# Finding the strain along [100] under uniaxial stress that gives TiAu4 (I4/m) a chosen volume per atom

Our target is a volume per atom of 17.396 Å³ for TiAu4 (I4/m), within 0.005 Å³. We vary the strain along [100] under uniaxial stress and calculate each setting with r2SCAN-L in VASP 6.6.1. Runs are available at -1.5, -0.75, 0, +0.75 and +1.5 % and at no other setting, so the answer must be one of these.

A first calculation at 0 % gives 17.373 Å³. So far the result is too low. We know that stretching a crystal usually gives it more volume. This points us to +1.5 %, and the run there gives 17.422 Å³. A straight line through the last two runs reaches the target at about +0.70 %. The nearest available setting is +0.75 %, which gives 17.397 Å³. That value lies close enough to the target, 17.396 Å³, and we stop after three runs.